Which thickness of a hydrogen-capped film with (001) faces brings the band gap of Si (diamond) to 1.552 eV, within 0.070 eV? PBE calculations in GPAW are made at several settings to find out. All calculations use crystal structures relaxed previously with PBEsol. Runs are available only at 4.1, 8.2, 12.2 and 16.3 Å.

The search starts at 16.3 Å, which gives 0.974 eV. The starting setting lay at the limit of the range, and its value was below the target. All remaining candidates lay on one side of it. 8.2 Å was tried next and gave 1.567 eV. The target of 1.552 eV is met within the tolerance, and the search is complete.